Searching among crystals that contain arsenic for a chosen band gap

The question is which of 10 crystals that contain arsenic has a band gap of 0.30 eV, to within 0.03 eV. Candidates are calculated one after the other with PBEsol+D3 in GPAW. All calculations start from structures that had been relaxed with r2SCAN. For each candidate the mean atomic mass is known in advance, as listed below.

| candidate | structure | mean atomic mass (u) |
|---|---|---|
| BeCdPb2As4 | I-42m | 104.4 |
| CdAs2 | I4_122 | 87.4 |
| In2SbAs | Cm | 106.6 |
| Al3SbAs2 | I-4m2 | 58.8 |
| GaAlAs2 | R3m | 61.6 |
| In4AsP3 | Cm | 78.4 |
| InBAs2 | Cm | 68.9 |
| AlBAs2 | Cm | 46.9 |
| GaBAs2 | Cm | 57.6 |
| Cd2GeSnAs4 | I-4 | 89.5 |

Among crystals that contain arsenic, a higher mean atomic mass mostly goes with a smaller value of the band gap, according to earlier results. The search uses this relation.

For the first candidate, BeCdPb2As4, the band gap is 0.00 eV.

The value falls short of the target, so the search moves to a lower mean atomic mass. The next candidate, Cd2GeSnAs4, has 89.5 u. It yields 0.00 eV.

Too low a value calls for a lower mean atomic mass. The candidate InBAs2, with 68.9 u, is calculated next and gives 0.00 eV.

Since the result is too low, a candidate with a lower mean atomic mass is chosen. GaBAs2 has a mean atomic mass of 57.6 u and gives 0.28 eV.

This crystal meets the target of 0.30 eV within the tolerance. Four runs were needed in total.